# A target minimum direct gap among crystals of space group Cmmm

We have 13 crystals of space group Cmmm and want the one whose minimum direct gap is 1.177 eV, give or take 0.090 eV. Using PBE+D3(BJ) in VASP 6.6.1, we compute the minimum direct gap candidate by candidate.

For reference, these are the formation energies of the candidates from earlier calculations.

```
candidate   formation energy (eV/atom)
LiGaBr4                        -1.1813
LiScBr4                        -1.8542
TaBiF8                         -2.7463
TaSbF8                         -2.6735
ZnCdH2F2                       -0.9086
LiBiBr2Cl2                     -1.2796
TaSbCl8                        -1.0750
TaPF8                          -2.5265
BeCdH2F2                       -1.1542
LiAlBr4                        -1.4069
NbSbCl8                        -1.0308
LiInBr4                        -1.2539
AlCuBr4                        -0.8984
```

For crystals of space group Cmmm, earlier results suggest a simple rule: a higher formation energy mostly means a smaller minimum direct gap. We follow it here.

The first candidate, TaSbF8, comes out at 2.475 eV. Too high, so we move to a higher formation energy and try LiScBr4 (-1.8542 eV/atom), which gives 2.066 eV. That is too high, so next we take a crystal with a higher formation energy: LiGaBr4, whose formation energy is -1.1813 eV/atom. It gives 1.117 eV. LiGaBr4 meets the target with 1.117 eV, after three runs in total.